### Finding the biaxial strain in the (001) plane that gives Zn2Si (antifluorite) the mean nearest-neighbour distance we want

The question here is at which biaxial strain in the (001) plane the mean nearest-neighbour distance of Zn2Si (antifluorite) reaches 2.498 Å, within 0.001 Å. We'll answer it with LDA calculations in SIESTA. We can only run it at -2, -1, 0, +1 and +2 %, so those are the settings to pick from.

At 0 %, the result is 2.489 Å.

The value so far is too low, and we know that stretching a crystal usually moves its atoms apart. That points us to +1 %, which gives 2.496 Å.

Good direction, so we keep going to +2 %, which gives 2.498 Å.

This is close enough to 2.498 Å, within the tolerance, so the search is done after three runs.